For Ga3AlN4 (P-43m), we look for the biaxial strain in the (001) plane that brings the birefringence to 0.013, allowing a tolerance of 0.001. Each run is a PBEsol calculation in VASP 6.6.1. Calculations can be run only at the settings -2, -1, 0, +1 and +2 %.

We start with 0 % and obtain 0.000. We are too low so far, but one point alone does not show the direction. A run at +2 % gives -0.008.

We moved the wrong way, and the next run is at −1 %, on the other side. It yields 0.006. Fitting a straight line to the last two points, we expect the target at roughly −2.5 %. The closest available choice, −2 %, yields 0.013. With this, the target of 0.013 is met within the tolerance, and we stop.

The table below lists all the runs described above, in the order in which they were carried out.

```
strain (%)  birefringence, extraordinary less ordinary index
0                                                      0.000
2                                                     −0.008
−1                                                     0.006
−2                                                     0.013
```